The task is to find, among 12 crystals of space group P3m1, a crystal whose formation energy is -0.66 eV/atom within 0.05 eV/atom. I run PBE+D3(BJ) in GPAW 26.7.0 for one candidate after another. Before starting, I list the volume per atom of the candidates, which earlier calculations have already provided.

```
candidate	volume per atom (Å³)
Li4Ga4Se7S	19.8
ZrHfSnS6	21.9
Pd3TeSe5	20.0
TaMo2SnSe3S5	19.7
Ga4Au4Se5S3	24.5
W3SnSe5S3	20.0
Li2CuBr2Cl	18.3
ZnHgS2	22.5
TiSnTe2S2	24.2
ZrPt2SeS5	19.3
NbMo3SeS7	17.8
VSnTe4	27.5
```

Earlier results for crystals of space group P3m1 show that those with a larger volume per atom mostly have a higher formation energy. I use this to choose the next candidate.

I begin the search with Ga4Au4Se5S3 and obtain -0.09 eV/atom.

Too high. The next candidate should have a smaller volume per atom, so I pick Pd3TeSe5 (20.0 Å³), which gives -0.30 eV/atom.

This is too high, so I take a crystal with a smaller volume per atom next: NbMo3SeS7, whose volume per atom is 17.8 Å³. It gives -1.01 eV/atom.

A straight line through the last two results puts the target at a volume per atom of about 18.9 Å³. Of the candidates left, ZrPt2SeS5 comes nearest (19.3 Å³), and it gives -0.85 eV/atom.

This is too low, so I take a crystal with a larger volume per atom next: Li4Ga4Se7S, whose volume per atom is 19.8 Å³. It gives -0.55 eV/atom.

The result is above the target. I therefore choose TaMo2SnSe3S5, with a smaller volume per atom of 19.7 Å³, and get -0.68 eV/atom.

This is the crystal I was looking for, so the search ends after six runs.